Search over pressure for a given minimum direct gap of CaZrO3 (cubic perovskite)

The runs below seek the pressure at which CaZrO3 (cubic perovskite) has a minimum direct gap of 5.411 eV, within 0.007 eV. All of them were carried out with G0W0@PBE in VASP 6.6.1. Structural relaxation was done in a separate, earlier step with r2SCAN, and the values here were computed on the resulting structures. Runs can be carried out at 0, 1.5, 3 and 6 GPa and at no other settings.

Starting at 6 GPa, the value obtained is 5.465 eV. The search began at one end of the settings, where the result turned out too high. Only one direction was left open after that, and the following run, at 1.5 GPa, gave 5.374 eV. Drawing a straight line through the two most recent results puts the target at about 3.3 GPa. The closest setting that can be used is 3 GPa, which gives 5.414 eV. With this the search was complete, since the result is within the tolerance.